**Finding the pressure at which KScSn2O6 (Amm2) reaches a target band gap**

At which pressure does the band gap of KScSn2O6 (Amm2) come to 1.59 eV, within 0.06 eV? This was determined from LDA calculations in SIESTA. Each structure had been relaxed with r2SCAN before the present calculations. Only the settings 0, 4, 8 and 16 GPa are accessible in the present set of runs.

Starting from 0 GPa, we obtain 1.00 eV. 8 GPa was tried next, because the first run, made at the end of the range of settings, gave a value that was too low and left candidates on one side only. It gave 1.60 eV.

Since this result is within the tolerance, no further runs were needed. In total, the search took two runs. Between the runs, interpolation places 1.59 eV at about 7.87 GPa.